**W3MoS8 (Imm2): the pressure needed for a target minimum direct gap**

Calculations with LDA in SIESTA 5.4.2 determine at which pressure the minimum direct gap of W3MoS8 (Imm2) reaches 1.488 eV, to within 0.005 eV. No setting other than 0, 2, 4 and 8 GPa can be run.

The first run, at 0 GPa, gives 1.521 eV. Starting from an end of the range gave a value that was too high. All remaining settings lie on one side, and 4 GPa is next. The result is 1.460 eV. The linear estimate from the last two runs is about 2.2 GPa. The closest setting available is 2 GPa, which gives 1.486 eV. This is within the tolerance, so the search ends.